At what biaxial strain in the (001) plane does the volume per atom of MnCoNiPd (Pmm2) reach 12.46 Å³, to within 0.02 Å³? We answer this with calculations using PBE in VASP. Only the settings -3, -2, -1 and 0 % are open to calculation, and no values in between can be tried.

The search opens with a run at 0 %, which gives 12.82 Å³. So far the value is too high. Physics gives a clear hint here: stretching a crystal usually gives it more volume. Following that hint, we move to -2 % and obtain 12.53 Å³. We moved in the right direction, but too little. The next run, further on at -3 %, gives 12.41 Å³. The search ends without a match. Of the two neighbouring settings -3 % and -2 %, whose results enclose 12.46 Å³, -3 % comes closest with 12.41 Å³, though still outside the tolerance. If we draw a straight line between the two results, it meets the target at about -2.6 %.